The following runs, performed with rVV10 in the unnamed plane-wave code, seek the biaxial strain in the (010) plane that brings the mean nearest-neighbour distance of SnO (Pmn2_1) to 2.1709 Å, with a tolerance of 0.0010 Å. Calculations are available only at the following settings: -2.4, -1.2, 0, +1.2 and +2.4 %.

The first run, at 0 %, gives 2.1665 Å. As the result falls short of the target and the direction of change is not yet known, a further run follows at +2.4 %, giving 2.1564 Å.

A linear estimate based on the last two results places the target near -1.0 %. The closest setting that can be used is -1.2 %, and it yields 2.1713 Å. This is close enough to the target of 2.1709 Å to satisfy the tolerance. The search therefore ends, having required three runs.

Each of the preceding runs appears below, listed in the order of calculation.

```
strain (%),mean nearest-neighbour distance (Å)
0,2.1665
2.4,2.1564
-1.2,2.1713
```